This search goes through 9 boron-doped crystals to find one with a maximum gap near the Fermi level of 2.6 eV, within 0.1 eV. The maximum gap near the Fermi level is calculated with r2SCAN in VASP, one candidate at a time.

From earlier calculations we already know the distance to the site's neighbours of each candidate. The table lists them.

```
candidate     crystal structure                     defect  mean distance to neighbours (Å)
SiGe2                        Pm  B-doped, cell of 24 atoms                             2.12
Si2SnN4                  P2_1/m  B-doped, cell of 28 atoms                             1.63
Mg4Si2GeSnN8                 P1  B-doped, cell of 32 atoms                             1.62
SiGe                      P-6m2  B-doped, cell of 36 atoms                             2.12
CdGeP2                    I-42d  B-doped, cell of 32 atoms                             2.02
AlAgSiO4                    I-4  B-doped, cell of 35 atoms                             1.48
Si4SnC5                      Cm  B-doped, cell of 30 atoms                             2.01
Si3N4                     I-43d  B-doped, cell of 28 atoms                             1.61
Si7SnC8                      Cm  B-doped, cell of 32 atoms                             1.97
```

Among boron-doped crystals, those with a larger distance to the site's neighbours have mostly shown a smaller maximum gap near the Fermi level in earlier results. That rule guides the choice here.

First on the list is B-doped CdGeP2, which gives a maximum gap near the Fermi level of 1.4 eV.

That falls short, so the next candidate is B-doped Si2SnN4, with a smaller distance to the site's neighbours of 1.63 Å. Its result is 2.3 eV.

A straight line through the last two results puts the target at a distance to the site's neighbours of about 1.50 Å. Among the crystals left, B-doped AlAgSiO4 comes nearest (1.48 Å), and it gives 2.6 eV.

Here B-doped AlAgSiO4 reaches 2.6 eV and meets the target. In total, three runs were needed.